Target: a film height of 6.115 Å (tolerance 0.008 Å) for CrMoO6 (single layer), adjusted through the biaxial strain in its plane. Method: PET-OMAD-S, UPET 0.3.1. Calculations are available only at -1, -0.5, 0, +0.5 and +1 %.

The search starts at 0 %, with a result of 6.028 Å. This is below the target. A single run does not show which direction to take, so a second run was made at +1 %, giving 5.951 Å. Drawing a straight line through the last two points places the target at about -1.13 %. The run at -1 %, the nearest available setting, gives 6.110 Å. The run at -1 % gives 6.110 Å, which meets the target of 6.115 Å. The search required three runs.